## Finding a crystal with a chosen effective hole mass among crystals of four elements

This search covers 11 crystals of four elements. The target is an effective hole mass of 1.738 mₑ, within 0.060 mₑ, calculated with LDA in SIESTA for one candidate at a time. The crystal structures had been relaxed beforehand with a different method, r2SCAN. For each candidate, previous calculations provide the minimum direct gap, as shown below.

| candidate | minimum direct gap (eV) |
|---|---|
| TaNbAg2O6 (R-3) | 1.500 |
| Al2In6AsP7 (P3m1) | 0.895 |
| HfGeN2O (Cc) | 3.409 |
| Al4CdAs4S (R3m) | 1.486 |
| Zr4NiPt3Ge4 (R3m) | 1.282 |
| MgZnCd3Te5 (R3m) | 0.765 |
| ZrHfTi2O8 (P2) | 2.657 |
| Mg5Hg3SeS7 (P3m1) | 0.685 |
| Zr2SnPbO6 (Pmm2) | 1.679 |
| Hf4NiPt3Ge4 (R3m) | 1.332 |
| Al4GaP4N (Imm2) | 0.604 |

Among crystals of four elements, a larger minimum direct gap has in earlier results mostly gone with a larger effective hole mass. The search makes use of this.

First, Mg5Hg3SeS7 is calculated, giving 0.401 mₑ. Since the result is too low, TaNbAg2O6 is chosen next for its larger minimum direct gap of 1.500 eV. The result is 1.750 mₑ. This matches the target of 1.738 mₑ within the tolerance, so the search is complete.